At what pressure does Ti2AlCu (Cmmm) have a lattice parameter c of 2.8504 Å, within 0.0020 Å? optB88-vdW runs in CP2K 2026.2 are used to find out. The available settings are 0, 2, 4 and 6 GPa, and nothing in between can be run.

Starting at 0 GPa yields 2.8966 Å. The value so far is too high. Since pressure usually shortens the lattice parameters, the next setting is 4 GPa. It gives 2.8642 Å. The last two results, joined by a straight line, point to about 5.7 GPa. At 6 GPa, the closest setting, the value is 2.8496 Å. This lies within the tolerance. Done in three runs.